Screening crystals that contain ruthenium for a target mean nearest-neighbour distance

Which of 8 crystals that contain ruthenium has a mean nearest-neighbour distance of 2.026 Å within 0.030 Å? Mean nearest-neighbour distance is calculated one candidate at a time with rev-vdW-DF2 in VASP. Mean atomic mass, already known, for each candidate:

```
candidate	mean atomic mass (u)
Nb2AgRu (P4/mmm)	99
TiTaRhRu (P4mm)	108
RuBPN (P-6m2)	39
RuPbN2 (R3m)	84
RuWP2Br2 (P-6m2)	84
Nb2PtRu (P4/mmm)	120
RuBiCl (P3m1)	115
BaRuN2 (R3m)	67
```

For crystals that contain ruthenium, earlier results link a higher mean atomic mass mostly to a larger mean nearest-neighbour distance. The choice of candidates follows this. For Nb2PtRu, the first candidate, mean nearest-neighbour distance is 2.768 Å. The value is above the target, so the next candidate has a lower mean atomic mass. This is BaRuN2 (67 u), which gives 2.041 Å. Match found after two runs: this crystal meets 2.026 Å within tolerance.